The work function of WO2 (rutile) depends on the thickness of a film with (100) faces. Runs with PBE in GPAW are used to find where it comes to 5.905 eV, within 0.004 eV. Runs can only be done at 7.5, 10, 12.5 and 15 Å. Nothing in between is available.

Starting at 15 Å, the calculation returns 5.891 eV.
Run 1 was at an end of the available range. The value was too low. The search continues on the one remaining side. Setting 10 Å gives 5.902 eV.
This lies within the tolerance, and the search ends.